One at a time, 15 crystals with the half-Heusler structure are examined with PET-OMat-S+D3(BJ) in UPET to find a crystal whose Young's modulus comes to 188.96 GPa, within 4.00 GPa. The table below lists the candidates together with their volume per atom, as obtained in earlier calculations.

```
candidate,volume per atom (Å³)
TaRuSb,19.21
LiInC,12.83
LiAlC,9.53
LuNiP,16.05
LiZnN,9.52
TiCoBi,17.61
NbRuAs,17.27
ZrPtGe,19.34
TiPdGe,17.04
VCoSi,12.85
TaFeSb,17.06
ZrPtSi,18.61
HfPtGe,19.11
LuNiSb,19.66
NbRuP,16.28
```

Earlier results for crystals with the half-Heusler structure show that those with a larger volume per atom mostly have a lower Young's modulus, and this guides the choice among the candidates. The search starts with HfPtGe, which gives 160.39 GPa. With the value below the target, TiPdGe is chosen for its smaller volume per atom of 17.04 Å³. Its result is 148.04 GPa. The result for TiPdGe moved away from the target, against the rule of thumb, so the volume per atom is evidently not all that counts. The search continues. With the value below the target, VCoSi is chosen for its smaller volume per atom of 12.85 Å³. Its result is 250.82 GPa. Linear estimation gives a volume per atom of about 15.37 Å³ for the target. Among the candidates left, LuNiP lies nearest at 16.05 Å³, and its result is 189.12 GPa. With this value close to 188.96 GPa, the search has found its crystal after four runs.